Which of 8 crystals that contain indium has a band gap of 0.60 eV, within a tolerance of 0.06 eV? To answer this, the band gap of individual candidates is calculated in turn with MS2 in GPAW. The calculations were performed on crystal structures that had first been relaxed with PBEsol.

For all candidates, the mean atomic mass is known in advance and is given below.

```json
[
  {"candidate": "NbInO4", "structure": "P-4m2", "mean atomic mass (u)": 45.3},
  {"candidate": "GaIn3Te2Se2", "structure": "C2", "mean atomic mass (u)": 103.4},
  {"candidate": "In3AsP2", "structure": "P3m1", "mean atomic mass (u)": 80.2},
  {"candidate": "In2AsP", "structure": "Pm", "mean atomic mass (u)": 83.9},
  {"candidate": "GaIn3", "structure": "Fm-3m", "mean atomic mass (u)": 103.5},
  {"candidate": "Li2InSb", "structure": "P4/mmm", "mean atomic mass (u)": 62.6},
  {"candidate": "GaInCu2Se4", "structure": "I-4", "mean atomic mass (u)": 78.4},
  {"candidate": "In2O3", "structure": "R-3c", "mean atomic mass (u)": 55.5}
]
```

As earlier results for crystals that contain indium show, those with a higher mean atomic mass mostly have a smaller band gap, and this relationship informs the order in which candidates are examined. The search begins with NbInO4, for which the calculation gives 2.30 eV. To lower the result, a candidate with a higher mean atomic mass is selected, namely In2AsP (83.9 u). It yields 0.44 eV. The straight line defined by the last two results reaches the target at a mean atomic mass of approximately 80.6 u. The next calculation is therefore made for In3AsP2, whose mean atomic mass of 80.2 u is closest, and gives 0.59 eV. This crystal is therefore the one that was sought, and the search ends after three runs.